**Finding the biaxial strain in the (0001) plane at which HfSiO4 (P-6m2) reaches a set volume per atom**

The task is to find the biaxial strain in the (0001) plane at which HfSiO4 (P-6m2) has a volume per atom of 22.172 Å³, to within 0.040 Å³. I use PBEsol in SIESTA for the runs. The workflow only runs at a fixed set of settings, so I can choose among -4.5, -3, -1.5 and 0 % and no other values.

At 0 %, the first calculation yields 23.064 Å³.

So far the result has been too high. Stretching a crystal usually gives it more volume, which is why I chose -3 % for the next run. The result was 22.484 Å³.

Drawing a straight line through the last two points, I expect the target at about -4.6 %. The run at -4.5 %, the nearest setting, gives 22.165 Å³.

The search is complete after three runs, as the result falls within the tolerance.